# Finding a crystal with a given Debye temperature among crystals with the antifluorite structure

We look for a crystal with a Debye temperature of 147 K, allowing 10 K. There are 8 candidates, all crystals with the antifluorite structure. The calculations use PET-MAD-S 1.6 in UPET 0.3.1, one candidate at a time. Known values of the mean atomic mass for all candidates:

```
candidate,mean atomic mass (u)
Mg2Ge,40.4
Cd2C,78.9
Zn2Si,52.9
Zn2Ge,67.8
Al2Pd,53.5
In2Au,142.2
Zn2Sn,83.2
Zn2C,47.6
```

We choose by mean atomic mass. For crystals with the antifluorite structure, a higher mean atomic mass has mostly gone with a lower Debye temperature.

The calculation for Cd2C comes first. It gives a Debye temperature of 290 K. Above the target. The next candidate, In2Au, has a higher mean atomic mass of 142.2 u. It gives 145 K. So this is the crystal we wanted. It meets 147 K.